The aim is to find, among 13 crystals of three elements, a crystal with a minimum direct gap of 2.33 eV, accepted within 0.10 eV. Each candidate is calculated separately with SCAN, using GPAW. The crystal structures used here were relaxed beforehand with PBEsol. The mean atomic mass of each candidate is already known and is listed below.

| candidate | mean atomic mass (u) |
|---|---|
| AlGa2P3 (P3m1) | 43 |
| LuTaO4 (P-4m2) | 70 |
| Ga3In5Te8 (C2) | 113 |
| LiCoO2 (R-3m) | 24 |
| NbInO4 (C2/m) | 45 |
| LiCoSe2 (R-3m) | 56 |
| SnC3O8 (C2) | 24 |
| Li2CuCl3 (P-3m1) | 31 |
| W2MoSi6 (C222) | 70 |
| CdPb2Te3 (C2) | 152 |
| Ga2InP3 (Imm2) | 58 |
| Al3AsP2 (I-4m2) | 36 |
| MgZnO2 (Pmn2_1) | 30 |

For crystals of three elements, earlier results indicate that the minimum direct gap is mostly smaller where the mean atomic mass is higher. The search uses this to decide which candidate to try.

The first crystal to be calculated is Ga3In5Te8, and the result is 0.56 eV. The last result falls short of the target, so LiCoSe2 is calculated next, with a lower mean atomic mass of 56 u. It gives 1.37 eV. Since the value is too low, a candidate with a lower mean atomic mass is chosen next. This is LiCoO2, whose mean atomic mass is 24 u, and its result is 2.48 eV. From the last two points, a straight line predicts a mean atomic mass of roughly 28 u. The nearest remaining crystal is MgZnO2, with 30 u. It yields 2.32 eV. This crystal is the one that was looked for, so the search ends here.